**Looking through crystals of space group Cm that contain selenium for a wanted band gap**

The task is to pick out, from 8 crystals of space group Cm that contain selenium, a crystal whose band gap is 0.16 eV within 0.03 eV. Candidates are run one after another with LDA in VASP 6.6.1. These calculations use geometries relaxed earlier with PBE+D3(BJ).

Each candidate's mean atomic mass, known beforehand, is listed below.

```
candidate      mean atomic mass (u)
GaIn3Se4                         91
In2SeS                           85
ZrHfSnSe6                        96
Ga2SeS                           63
Al2GaIn3Se3S3                    67
Al2SeS                           41
Hf2SeS3                          89
BiSb3Se5S                       100
```

Past results for crystals of space group Cm that contain selenium: where the mean atomic mass is higher, the band gap is mostly smaller. Choosing candidates on that basis. Run 1: In2SeS, with a band gap of 0.32 eV. Since the last result is too high, tried ZrHfSnSe6 (a higher mean atomic mass, 96 u) and got 0.00 eV. The value is too low, so the next pick has a lower mean atomic mass. Hf2SeS3, with 89 u, gives 0.54 eV. A straight line through the last two results puts the target at a mean atomic mass of about 94 u. Nearest of those left is GaIn3Se4, at 91 u, and it gives 0.16 eV. This is the crystal sought (target 0.16 eV). Search stopped after four runs.